Band gap of Ge2Sn2Se3S (Pm) as a function of strain along [100] under uniaxial stress

The aim was to find the strain along [100] under uniaxial stress at which the band gap of Ge2Sn2Se3S (Pm) reached 1.71 eV, within 0.01 eV. This was answered with PBEsol0 calculations in PySCF. The crystal structures had been relaxed with rev-vdW-DF2 beforehand. No runs were possible between or beyond the listed settings, which were -2.4, -1.2, 0 and +1.2 %.

The first run, at 0 %, gave 1.67 eV. The result fell short of the target, but a single run gave no direction. A second run at −2.4 % gave 1.59 eV. From the last two runs, a linear estimate pointed to about +1.2 %. At +1.2 %, the nearest setting available, the result was 1.74 eV. Between the neighbouring settings 0 % and +1.2 % the result passed through 1.71 eV, but no available setting came within the tolerance. The closest result, 1.74 eV, came from +1.2 %. A linear estimate put the crossing at about +0.7 %.